At which biaxial strain in the (0001) plane does the mean nearest-neighbour distance of WS2 (R3m) reach 2.3957 Å, within 0.0010 Å? GFN1-xTB calculations in tblite are used to find out. Runs are available only at -4.5, -3, -1.5 and 0 %.

The search starts at -3 %, where the value is 2.4001 Å.

The last result is too high. Given that stretching a crystal usually moves its atoms apart, the search continues with -4.5 %. The result there is 2.3929 Å.

The available settings do not reach 2.3957 Å within the tolerance. It lies between the results for -4.5 % and -3 %, which are neighbours. -4.5 % is nearest, with 2.3929 Å. By linear interpolation, the target corresponds to about -3.9 %.